Among 12 crystals of two elements, which one has a minimum direct gap of 3.82 eV (within 0.10 eV)? We compute candidates singly with revPBE in Quantum ESPRESSO. The structures come from a prior relaxation with PBEsol.

The mean atomic mass is known beforehand for every candidate, as the table shows.

```
candidate,structure,mean atomic mass (u)
ZrSe2,Pbcn,83.1
CdTe,zinc blende,120.0
ZrS2,Pbcn,51.8
SiO2,P6_222,20.0
WO3,P4/nmm,58.0
Ga2O3,Cmcm,37.5
MgO,P4_2/mnm,20.2
Cu2O,Pn-3m,47.7
HfO2,rutile,70.2
TiO2,P6_222,26.6
Ga2O3,C2/m,37.5
ZrO2,P4_2/nmc,41.1
```

To choose candidates, we use a trend from earlier results: among crystals of two elements, a higher mean atomic mass mostly comes with a smaller minimum direct gap.

First we compute ZrS2 and find a minimum direct gap of 0.75 eV.

Too low, so we turn to a lower mean atomic mass and pick MgO (20.2 u). The result is 3.67 eV.

We need a lower mean atomic mass and take SiO2, with 20.0 u. It returns 6.07 eV.

After three runs, the search stops short of the target of 3.82 eV. Together, the rule and the results place the mean atomic mass between 20.0 u and 20.2 u, but no untried candidate lies in that interval. MgO comes closest, at 3.67 eV.